## Crystals that contain aluminium with a target band gap: a computational search

To identify which of 13 crystals that contain aluminium has a band gap of 0.837 eV within 0.200 eV, we compute the band gap of individual candidates sequentially with HSE06@PBE in GPAW. All calculations were performed on structures previously relaxed at the PBEsol level.

The table below lists the previously known mean atomic mass of each candidate.

| candidate | mean atomic mass (u) |
|---|---|
| Al3BiO6 (Cm) | 38.59 |
| AlGa8InAs10 (P-4) | 72.44 |
| AlBPN (P3m1) | 20.69 |
| Al5GaN6 (P31m) | 24.06 |
| LaAl2BiO6 (R32) | 49.78 |
| Al5InAs6 (P31m) | 58.27 |
| Al4AsP3O16 (I-4) | 22.16 |
| AlIn2Sb2P (I-4m2) | 88.52 |
| AlGa2Sb3 (Cm) | 88.62 |
| Al2Ru (Fddd) | 51.68 |
| Al4GaAs5 (I-4) | 55.23 |
| LiAlGeO4 (I-4) | 24.36 |
| Al4Ga3InO12 (R3) | 31.20 |

Earlier results for crystals that contain aluminium show that those with a higher mean atomic mass mostly have a smaller band gap. This tendency guides the choice of candidates. We begin with LaAl2BiO6, for which the band gap comes out as 3.922 eV. The result being too high, the search proceeds to AlIn2Sb2P, whose mean atomic mass of 88.52 u is higher. It returns 0.820 eV. Its result meets the target of 0.837 eV, so this is the crystal that was looked for.